Using PBEsol in SIESTA 5.4.2, I looked for the biaxial strain in the (0001) plane at which the volume per atom of Cd (hcp) equals 20.620 Å³ to within 0.060 Å³. The settings available to me were limited to -4.5, -3, -1.5 and 0 %.

My first run, at −1.5 %, gives 20.276 Å³. So far the value was too low. It is well established that stretching a crystal usually gives it more volume, so the next setting to try was 0 %, and it gave 20.618 Å³. Since this is within the tolerance, there was no need for another run.